## A target elastic constant C13 among crystals that contain lead

Which of 10 crystals that contain lead has an elastic constant C13 of 22 GPa, within 3 GPa? We calculate the elastic constant C13 for one candidate at a time with SevenNet-l3i5 in SevenNet.

From earlier calculations, we have the following values of mean nearest-neighbour distance for the candidates.

<table>
<tr><th>candidate</th><th>structure</th><th>mean nearest-neighbour distance (Å)</th></tr>
<tr><td>TiVPb2O6</td><td>P4/mmm</td><td>2.1251</td></tr>
<tr><td>Pd5SiPb</td><td>R3m</td><td>2.5509</td></tr>
<tr><td>ZnCu2PbO4</td><td>P-3m1</td><td>1.9153</td></tr>
<tr><td>Cs2Pb3Bi</td><td>R-3m</td><td>3.6493</td></tr>
<tr><td>TiNbPb2O6</td><td>P4/mmm</td><td>2.1625</td></tr>
<tr><td>TiNbPb2O6</td><td>R3m</td><td>2.1172</td></tr>
<tr><td>Sr2HfPbO6</td><td>P4/mmm</td><td>2.2557</td></tr>
<tr><td>CaHf2PbO6</td><td>P4/mmm</td><td>2.2338</td></tr>
<tr><td>Pb3Te2S</td><td>P-3m1</td><td>3.1583</td></tr>
<tr><td>Si6SnPb</td><td>P-42m</td><td>2.4819</td></tr>
</table>

Looking at earlier results for crystals that contain lead, a larger mean nearest-neighbour distance usually comes with a lower elastic constant C13. The search makes use of this. Our first calculation, for TiNbPb2O6 (R3m), yields 78 GPa. With the result above the target, we try Pb3Te2S, whose mean nearest-neighbour distance of 3.1583 Å is larger. Its result is 32 GPa. That is too high, so we turn to a crystal with a larger mean nearest-neighbour distance: Cs2Pb3Bi, whose mean nearest-neighbour distance is 3.6493 Å. It gives 20 GPa. This is the crystal we were looking for, so the search stops here.